**Selecting from crystals of space group P6_3/mmc by formation energy**

Which of 12 crystals of space group P6_3/mmc has a formation energy of -0.763 eV/atom, within 0.050 eV/atom? The formation energy is calculated for one candidate at a time with MACE-MPA-0+D3(BJ) in MACE.

Listed below is the mean nearest-neighbour distance for each candidate, as found in earlier calculations.

| candidate | mean nearest-neighbour distance (Å) |
|---|---|
| Na3Sb | 3.05 |
| WSe2 | 2.54 |
| Ag2CO3 | 1.71 |
| NaAgCO3 | 1.70 |
| KLiS2 | 2.56 |
| KLiO2 | 2.04 |
| ScN | 2.14 |
| GeO2 | 1.73 |
| MoS2 | 2.41 |
| KLiSe2 | 2.80 |
| MoSe2 | 2.53 |
| InSe | 2.66 |

In earlier results for crystals of space group P6_3/mmc, those with a larger mean nearest-neighbour distance were mostly the ones with a higher formation energy. This is used to pick the next candidate. A first calculation, for NaAgCO3, yields a formation energy of -1.384 eV/atom. Too low. Moving to a larger mean nearest-neighbour distance, the next choice is MoS2 (2.41 Å), which yields -0.991 eV/atom. The last two results, joined by a straight line, point to a mean nearest-neighbour distance of about 2.82 Å. Taking KLiSe2 (2.80 Å), the closest remaining, gives -0.812 eV/atom. Since the result falls within the tolerance of the target, this crystal is the answer and the search ends.